At which thickness of a film with (100) faces does the work function of TaNbN2 (Imm2) reach 4.24 eV, within 0.01 eV? We answer this with PBEsol calculations in Quantum ESPRESSO. For this question, the workflow performs runs at 4.4, 5.9, 7.3 and 8.8 Å and at no intermediate setting.

A first run at 4.4 Å returns 4.06 eV. The opening run at the extreme setting falls short of the target. This leaves settings on one side only, and 5.9 Å comes next, with a result of 4.24 eV. With the result inside the tolerance around the target of 4.24 eV, the search finishes after two runs.